### Finding the share of Se replaced by S at which Ga2AgAsSe2 (I-4m2) reaches a target mean nearest-neighbour distance

Calculations with PET-OMat-S in UPET were used to determine the share of Se replaced by S at which Ga2AgAsSe2 (I-4m2) attains a mean nearest-neighbour distance of 2.424 Å, within 0.004 Å. Within this study, runs can be made at 0, 25, 50, 75 and 100 % and at no other setting.

Our initial setting of 100 % gives 2.416 Å. 50 % was tried next, because the first run, made at the end of the range of settings, gave a value that was too low and left candidates on one side only. It gave 2.435 Å.

Linear estimation from the last two results places the target near 79 %, so we ran 75 %, which yields 2.426 Å. No further settings were tried, as this value falls within the tolerance. The search thus required three runs.